**Finding the strain along [1-100] under uniaxial stress that gives ScAlInN3 (P3m1) the wanted mean nearest-neighbour distance**

This search looks for the strain along [1-100] under uniaxial stress that gives ScAlInN3 (P3m1) a mean nearest-neighbour distance of 2.134 Å, within 0.005 Å. All runs use LDA in GPAW 26.7.0. Only a fixed set of settings is available for runs, namely -4.5, -3, -1.5 and 0 %.

Starting at 0 %, we get 2.150 Å. Given that stretching a crystal usually moves its atoms apart, and with the last value too high, the search moves on to -1.5 %. That run gives 2.124 Å. No setting hits the target here. -1.5 % and 0 % sit next to each other and their results bracket 2.134 Å, yet both miss the tolerance. The nearest one is -1.5 %, at 2.124 Å, and interpolating linearly between them puts the target at roughly -0.9 %.